### Searching among crystals that contain gold for a particular density

The task: find among 11 crystals that contain gold one whose density is 9.080 g/cm³, within 0.300 g/cm³. I worked through the candidates one at a time with MACE-MPA-0 in MACE.

The table gives the mean atomic mass of each candidate, which I knew beforehand:

| candidate | structure | mean atomic mass (u) |
|---|---|---|
| CoCu2AuSn4 | P2/m | 107 |
| Au3Pd3Sn2 | R-3m | 143 |
| Co2Cu3AuSn6 | P312 | 101 |
| Au6PdPt | P4/mmm | 185 |
| K2AuBi | Cmcm | 121 |
| YAuPb | half-Heusler | 164 |
| GaAu2 | P6_3/mmc | 155 |
| In2Ni3Au2 | Cm | 114 |
| AlAu2BiO4 | P-3m1 | 87 |
| GaAuS2 | C2/m | 83 |
| Ni2AuSn | P4/mmm | 108 |

Among crystals that contain gold, earlier results suggest that a higher mean atomic mass mostly goes with a higher density. That gave me a way to choose.

I began with Au3Pd3Sn2 and got 12.976 g/cm³. Since the value is too high, I chose CoCu2AuSn4, with a mean atomic mass of 107 u, which is lower. The result is 8.972 g/cm³. This crystal fits the target of 9.080 g/cm³, and I stopped there after two runs.